Finding the thickness of a hydrogen-capped film with (100) faces that gives SiGe (Pnma) a chosen band gap

This part searches for a value of the thickness of a hydrogen-capped film with (100) faces that brings the band gap of SiGe (Pnma) to 0.63 eV. Results within 0.01 eV count as a match. The method is PBE, and the program is VASP. We were limited to runs at 9.8, 13.1, 16.3 and 19.6 Å.

At 16.3 Å, the first run gives 0.43 eV. The result is below the target. With only one run, the direction is not yet known. A second run at 9.8 Å gives 0.63 eV. The target of 0.63 eV is met within the tolerance. The search took two runs.